Which of 8 crystals of two elements has a mean nearest-neighbour distance of 2.8305 Å, within 0.0100 Å? I calculate the mean nearest-neighbour distance candidate by candidate with PBE in VASP.

Known beforehand is the mean atomic mass of each candidate, as listed here:

```
candidate           mean atomic mass (u)
PtSi (NiAs type)                  111.58
Ti5Al (P-62m)                      44.39
InPb (CsCl type)                  161.01
Li7Ge2 (Cmmm)                      21.54
InSi (rock salt)                   71.45
AuBr (rock salt)                  138.44
NiMo3 (Cu3Au type)                 86.64
CrN (WC type)                      33.00
```

Guide for the search: among crystals of two elements, earlier results show that a higher mean atomic mass mostly comes with a larger mean nearest-neighbour distance. For the first candidate, Li7Ge2, the result is 2.6010 Å. Since the result falls short of the target, I choose Ti5Al, with a higher mean atomic mass of 44.39 u. It yields 2.8325 Å. This crystal is the one I was looking for, so the search ends here.